**Adjusting biaxial strain in the (11-20) plane to reach a target maximum zone-centre phonon frequency without LO shift for BN (wurtzite)**

The question is which biaxial strain in the (11-20) plane brings the maximum zone-centre phonon frequency without LO shift of BN (wurtzite) to 1099 cm⁻¹, within 2 cm⁻¹. It is answered by PBEsol calculations carried out with VASP. Runs are available at -2, -1, 0, +1 and +2 % and at no intermediate or further settings.

At 0 %, the first calculation gives 1116 cm⁻¹. The value is above the target, and the direction of change is not yet known, so a second run is done at +2 %, giving 1091 cm⁻¹. A straight line through the last two runs reaches the target at about +1.4 %. The nearest available setting is +1 %, which gives 1103 cm⁻¹. The results for the neighbouring settings +1 % and +2 % enclose 1099 cm⁻¹, but both miss it by more than the tolerance. The search therefore finds no suitable setting. The closest value is 1103 cm⁻¹ for +1 %, and a straight line between the two results gives about +1.3 %.

The table below lists all runs described above in the order in which they were carried out.

```
strain (%)  max. phonon at Γ, no LO shift (cm⁻¹)
0                                           1116
2                                           1091
1                                           1103
```